We seek the biaxial strain in its plane at which Mg4I5Br3 (single layer) attains an ionisation energy of 7.46 eV, within 0.02 eV, using HSE06@PBE calculations in GPAW. The geometries used here are those obtained from an earlier relaxation with PBE. Calculations are, however, available only at 0, +1.5, +3 and +4.5 %, so the answer must be drawn from these settings alone.

The calculation at 0 % returns 7.13 eV.

At the extreme setting tried first, the value came out too low. This leaves only the settings on one side of it, and of these +3 % is the next to be tried, yielding 7.35 eV.

Drawing a straight line through the two most recent results, one expects the target at roughly +4.5 %. At +4.5 %, the nearest available setting, the value is 7.45 eV.

This agrees with the target of 7.46 eV to within the tolerance, and the search ends after three runs.